Calculations with PBEsol, performed in VASP, are used to determine the pressure at which CdHgS2 (P3m1) attains a volume per atom of 23.81 Å³, to within 0.10 Å³. The set of settings at which calculations were possible is limited to 0, 2, 4 and 6 GPa.

Calculated at 0 GPa, the value is 25.17 Å³. The value obtained so far is too high. Since pressure lowers the volume per atom, the next run uses 4 GPa, which gives 23.77 Å³. With this result inside the tolerance, the search is complete after two runs. Interpolating between the calculated points, a value of exactly 23.81 Å³ would correspond to roughly 3.89 GPa.